At which biaxial strain in the (001) plane does the strain normal to the plane of Sc2AsPO8 (I-4m2) come to 0.518 %, within 0.090 %? Calculations with PET-OMat-S in UPET answer this. At present, the runs are limited to -1.5, -0.75, +0.75 and +1.5 %.

First, at +1.5 %: -0.859 %. It is known that a crystal that is stretched in a plane usually gets thinner across it. With the current value too low, the next setting is +0.75 %, and it gives -0.442 %. A linear estimate from the previous two runs gives about -0.98 %. Next comes -0.75 %, the nearest available setting, with 0.473 %. That result is close enough to 0.518 %, and the search stops after three runs.